**Band gap search among crystals that contain boron**

Goal: a band gap of 5.262 eV, within 0.100 eV, among 12 crystals that contain boron. Method LDA, program GPAW, one crystal per run. Geometry from a prior relaxation with rev-vdW-DF2. Known mean atomic mass for all candidates:

| candidate | mean atomic mass (u) |
|---|---|
| In3B3P2N4 (P3m1) | 41.2 |
| FeBN2 (P-6m2) | 23.7 |
| B2PN (C2/m) | 16.7 |
| B5SbN6 (Cm) | 21.7 |
| B7SbN8 (Amm2) | 19.3 |
| BN (wurtzite) | 12.4 |
| Ga2InB3P6 (P3m1) | 39.4 |
| AlB3As4 (Pmm2) | 44.9 |
| AlB4PN4 (Cm) | 15.7 |
| AlB2N3 (P-6m2) | 15.1 |
| InBSbN (P3m1) | 65.3 |
| AlB3N4 (C2/m) | 14.4 |

Guide for the search: in earlier results for crystals that contain boron, band gap mostly falls as mean atomic mass rises, a higher mean atomic mass going with a smaller band gap. Start with InBSbN: 0.000 eV. To bring the result up, AlB2N3 is calculated next, with a lower mean atomic mass of 15.1 u. It gives 2.710 eV. This is too low, so the next candidate has a lower mean atomic mass: BN, with 12.4 u. It gives 5.267 eV. That meets the target of 5.262 eV, so this crystal is the one looked for. Stopped after three runs.